### Selection among crystals of space group Cmmm by Debye temperature

Among 8 crystals of space group Cmmm, we seek one with a Debye temperature of 195 K within 20 K. The Debye temperature is calculated for one candidate at a time with r2SCAN in VASP 6.6.1. Earlier calculations provide the volume per atom for every candidate, as summarised in the following table.

| candidate | volume per atom (Å³) |
|---|---|
| AgPd3 | 15.487 |
| SnPb3S4 | 26.163 |
| TaSi | 15.578 |
| SiGeO4 | 8.546 |
| SnPb3Te4 | 34.278 |
| VAl | 14.025 |
| Si2SnPbO8 | 10.301 |
| SnPb3Se4 | 28.967 |

Earlier results for crystals of space group Cmmm show that those with a larger volume per atom mostly have a lower Debye temperature. This tendency guides the choice of candidates. We begin with Si2SnPbO8, for which the Debye temperature comes out as 630 K. With the result too high, SnPb3S4 is selected for its larger volume per atom (26.163 Å³). Its calculated value is 243 K. A straight line through the last two results places the target at a volume per atom of about 28.130 Å³. Among the remaining candidates, SnPb3Se4 (28.967 Å³) comes closest and gives 215 K. With this result, the desired crystal has been found after three runs in total.